The question is at which biaxial strain in the (0001) plane the band gap of TiSiC2 (P3m1) reaches 1.185 eV, within 0.010 eV, and PBEsol calculations in Quantum ESPRESSO 7.5 are used to find it. The calculations can only be done at -1.5, 0, +1.5 and +3 %, not at values in between.

At 0 %, the first result is 1.096 eV. The value is below the target. With only one run there is no way to know which direction helps, so a second calculation at +1.5 % follows and yields 1.153 eV. Following a linear estimate based on the last two runs, the target lies near +2.3 %. The nearest available choice, +3 %, gives 1.182 eV. That is within the tolerance of the target, so the search stops here.